Screening sheets that contain molybdenum for a wanted minimum direct gap

Out of 10 sheets that contain molybdenum, we want the one with a minimum direct gap of 3.305 eV within 0.090 eV. The minimum direct gap comes from PBE+D3(BJ) calculations in VASP, done candidate by candidate.

From earlier calculations we already know the mean nearest-neighbour distance of every candidate. Here they are:

```
candidate                            form  mean nearest-neighbour distance (Å)
W2Mo2Se3S5                       2 layers                                 2.43
MoS2                         single layer                                 2.40
Ta2Mo2O11                    single layer                                 1.81
MoPBr                        single layer                                 2.51
MoSe2       turned 180°, Se over a hollow                                 2.53
Mo2SeS3                          4 layers                                 2.42
MoTeS                            3 layers                                 2.50
ZrMo2O8                      single layer                                 1.79
TaNbMo2O11                       2 layers                                 1.81
WMoTe2Se2                        2 layers                                 2.61
```

To pick candidates we lean on earlier results for sheets that contain molybdenum: those with a larger mean nearest-neighbour distance mostly have a smaller minimum direct gap.

1. We start with MoS2, which gives 1.786 eV.
2. Below target, so we go to Ta2Mo2O11, whose mean nearest-neighbour distance is smaller at 1.81 Å. Result: 2.744 eV.
3. Too low. The next candidate is ZrMo2O8, with a smaller mean nearest-neighbour distance of 1.79 Å, and it gives 3.339 eV.

This is within the tolerance, so the search ends with this crystal after three runs.